Calculations with PBEsol in the unnamed plane-wave code determine the band gap of 10 crystals that contain nitrogen, one at a time, until one comes to 2.2 eV, within 0.2 eV. Below, each candidate is listed with its known mean atomic mass.

```
candidate,structure,mean atomic mass (u)
Sc5Al11N16,P1,23.3
BN,P4_2/mnm,12.4
Al3InN4,P1,31.5
P3N5,C2/c,20.4
W2N,P-3m1,127.2
Si3N4,Fd-3m,20.0
AlN,P4_2/mnm,20.5
YWN3,R3c,63.0
TaN,rock salt,97.5
Lu2N,Fd-3m,121.3
```

Earlier results for crystals that contain nitrogen show that those with a higher mean atomic mass mostly have a smaller band gap. This trend guided the choice of candidates. The search starts with AlN, which gives 3.8 eV. With the value too high, the next candidate is YWN3, with a higher mean atomic mass (63.0 u). It yields 1.5 eV. The target lies above this value, so Al3InN4, at a lower mean atomic mass of 31.5 u, is calculated next: 2.3 eV. This crystal meets the target of 2.2 eV, so the search stops here.